Among 13 crystals of space group Pm, we look for one with a band gap of 1.75 eV, to within 0.10 eV. Each candidate is calculated in turn with PBE, using CP2K 2026.2. The structures used here were not relaxed with the same method. They had been relaxed earlier with PBEsol.

We already know the mean atomic mass of all candidates, as follows.

```json
[
  {"candidate": "Al2GaIn2As5", "mean atomic mass (u)": 72.79},
  {"candidate": "TiSi4GeN8", "mean atomic mass (u)": 24.64},
  {"candidate": "AlCd2Cu", "mean atomic mass (u)": 78.84},
  {"candidate": "LiNbBi2O6", "mean atomic mass (u)": 61.38},
  {"candidate": "TiWSi2", "mean atomic mass (u)": 71.97},
  {"candidate": "Ti4IrW3Si8", "mean atomic mass (u)": 72.49},
  {"candidate": "ZrHfTa2O8", "mean atomic mass (u)": 63.30},
  {"candidate": "Ta3CrCN3", "mean atomic mass (u)": 81.11},
  {"candidate": "ZrHfSn2O8", "mean atomic mass (u)": 52.93},
  {"candidate": "PdPtSi", "mean atomic mass (u)": 109.86},
  {"candidate": "HfTiV2O8", "mean atomic mass (u)": 38.02},
  {"candidate": "Nb3Al3N8", "mean atomic mass (u)": 33.69},
  {"candidate": "Mg2Sc2AlGaO8", "mean atomic mass (u)": 25.94}
]
```

Earlier results for crystals of space group Pm show that those with a higher mean atomic mass mostly have a smaller band gap, and this guides the choice.

Our first choice is ZrHfSn2O8. The result is 2.65 eV. Since the value is too high, we pick a candidate with a higher mean atomic mass. That is Ti4IrW3Si8, at 72.49 u, which yields 0.00 eV. The straight line through the two most recent results meets the target at a mean atomic mass near 59.57 u. So LiNbBi2O6 is next, at 61.38 u, and it gives 2.50 eV. Treating the last two results as lying on a straight line, we expect the target near a mean atomic mass of 64.71 u. We take ZrHfTa2O8, whose mean atomic mass of 63.30 u is closest, and get 0.00 eV. Let us take stock. The results so far, read together with the guiding rule, place the wanted mean atomic mass between 61.38 u and 63.30 u, with 1.75 eV as the aim. No candidate we have not yet tried falls inside that window, so the search stops here. The nearest we came was 2.50 eV, for LiNbBi2O6.